The target is a transverse strain of 0.34 % for Zn3CdSe3S (R3m), within 0.06 %. The setting to vary is strain along [1-100] under uniaxial stress. Each run uses LDA in CP2K. The settings at which a calculation may be performed are restricted to -2, -1, +1 and +2 %.

At +2 %, the first run yields -0.63 %. So far the result was too low. It is known that a crystal that is stretched in one direction usually shrinks across it. That pointed to -1 % as the next setting. The run gave 0.32 %. The target is 0.34 %, and this is within the tolerance. We stop here.